Among 8 crystals of space group P3m1, one with a minimum optical phonon frequency of 120.83 cm⁻¹, within 2.00 cm⁻¹, is sought. Calculations use PET-MAD-S 1.6+D3(BJ) in UPET, one candidate per run. The table lists the bulk modulus of every candidate, taken from earlier calculations.

| candidate | bulk modulus (GPa) |
|---|---|
| MgZnAsI | 29 |
| YAgS2 | 66 |
| Zr4SeS7 | 39 |
| Mo4Te3Se5 | 41 |
| HfSiC2 | 174 |
| GaIn3TeSe3 | 28 |
| YAlInN3 | 201 |
| Ag4I3Cl | 20 |

The choice is guided by earlier results for crystals of space group P3m1: where the bulk modulus is higher, the minimum optical phonon frequency is mostly higher as well.

Candidate one, Ag4I3Cl, yields 16.38 cm⁻¹. The value is too low. YAlInN3, whose bulk modulus is higher at 201 GPa, gives 119.89 cm⁻¹. The result lies within the tolerance, so the search stops at this crystal.